# Adjustment of the share of Ga replaced by Al for a chosen formation energy of Ga3Sb3As4P2 (Cm)

I searched for the share of Ga replaced by Al at which the calculated formation energy of Ga3Sb3As4P2 (Cm) equals -0.0589 eV/atom within 0.0030 eV/atom. All runs used PBEsol in Quantum ESPRESSO. I could run the calculations only at the following settings: 0, 33.3, 66.7 and 100 %.

I began at 100 %, which gave -0.1247 eV/atom. Since the first result, taken at the outermost setting, was too low, only one direction was left to explore. The next run used 66.7 % and returned -0.1009 eV/atom. The last two runs, joined by a straight line, point to about 8 %. I therefore calculated at 0 % and obtained -0.0603 eV/atom. This is within the tolerance, so the search ended there after three runs.